Finding a target density among crystals that contain oxygen

The aim was to find which of 12 crystals that contain oxygen had a density of 4.418 g/cm³, within 0.100 g/cm³. The density was calculated for one candidate at a time with PBEsol+U in VASP 6.6.1. The mean atomic mass was available for all candidates before the search and is shown in the following table.

| candidate | structure | mean atomic mass (u) |
|---|---|---|
| MoPbO3 | cubic perovskite | 70.2 |
| SrZr3O6 | P4/mmm | 45.7 |
| MoTeO6 | P4/mmm | 39.9 |
| HfTi3O8 | Cmmm | 37.5 |
| NaCuO2 | C2/m | 29.6 |
| MgZnRh4O8 | F-43m | 45.0 |
| SiO2 | Fd-3m | 20.0 |
| GeSnO4 | Cmmm | 42.6 |
| AlFeO3 | R32 | 26.2 |
| ZrTiO4 | P-4m2 | 33.8 |
| Mg2NiO3 | Immm | 25.9 |
| CaMoO3 | cubic perovskite | 36.8 |

For crystals that contain oxygen, earlier results indicated that the density is mostly higher where the mean atomic mass is higher. This was used to pick candidates. SrZr3O6 was taken as the first candidate. Its density was 5.534 g/cm³. Since the value was too high, HfTi3O8 was calculated next, as its mean atomic mass of 37.5 u was lower. The result was 5.627 g/cm³. HfTi3O8 did not follow the rule of thumb, and its result lay further from the target. The mean atomic mass was thus not all that counted, and the search went on. Being too high, this pointed to a crystal with a lower mean atomic mass. The choice was NaCuO2, with 29.6 u, and it gave 4.382 g/cm³. The value was within the tolerance, so this crystal was taken as the result of the search.